### Which of the crystals of four elements has the wanted volume per atom

Which crystal, of 14 crystals of four elements, reaches a volume per atom of 14.7 Å³, within 0.6 Å³? Candidates are calculated singly with PBEsol in GPAW 26.7.0.

The mean atomic mass of each candidate is already known:

```
candidate,mean atomic mass (u)
Al3BAs2P2 (Pmm2),37.94
MgPb2Se2S (Immm),104.78
Na2TlWF6 (Fm-3m),54.82
LaGa2InS6 (P4/mmm),58.55
AlGa3In4As8 (I-4m2),80.93
BaSnTeO2 (P4/mmm),83.13
BaCaTi2O6 (P4mm),36.91
Al2GaInSb4 (Pmm2),90.69
Ti5Nb2NiSi8 (Pm),44.28
Li2WSnS6 (R3),50.88
GaInBiAs (Cm),117.11
HfTiNb2Si8 (P2),53.07
Ta4Ge2SnC3 (P3m1),102.38
Li2GePbSe4 (I-4),76.20
```

Among crystals of four elements, a higher mean atomic mass has mostly gone with a larger volume per atom in earlier results. The choice follows this trend.

1. Na2TlWF6 comes first. Its volume per atom is 20.0 Å³.
2. That is too high, so the next candidate has a lower mean atomic mass: BaCaTi2O6, at 36.91 u. It gives 12.1 Å³.
3. A straight line through the last two results puts the target at a mean atomic mass of about 42.80 u. Ti5Nb2NiSi8 comes nearest among those left, at 44.28 u, and gives 14.6 Å³.

This crystal meets the target of 14.7 Å³, and the search ends after three runs.